This search finds the biaxial strain in the (0001) plane that brings the density of NiAu (R-3m) to 14.702 g/cm³, with a tolerance of 0.030 g/cm³. All runs were done with MACE-MPA-0 in MACE. For this question, the choice is limited to -3, -2, -1 and 0 %, since those are the only settings at which runs are possible.

Starting at 0 %, we obtain 14.387 g/cm³.

At this point the result is too low. It is known that stretching a crystal usually lowers its density. Following that, the next run uses -1 %, and the value there is 14.550 g/cm³.

From a linear estimate through the last two points, the target should be reached at roughly -1.9 %. Running at the nearest setting, -2 %, gives 14.719 g/cm³.

That meets the target within the tolerance, which ends the search after three runs.